In this section, the uniaxial strain along x was sought at which the pressure of TiC (rock salt) reached 1.7 GPa to within 0.3 GPa. The runs were made with PBE in the unnamed plane-wave code. Only the settings -4.88, -0.93, -0.67, +0.97 and +3.52 % were open to calculation.

At -4.88 %, the first calculation yielded 15.2 GPa. Because stretching a crystal lowers the pressure in it, and the value up to this point was too high, -0.93 % was taken as the next setting. It yielded 2.4 GPa.

By a linear estimate through the last two points, the target lay at about -0.71 %. At -0.67 %, the nearest setting that could be used, the result was 1.7 GPa. The result was therefore close enough to the target of 1.7 GPa, and no further runs were made.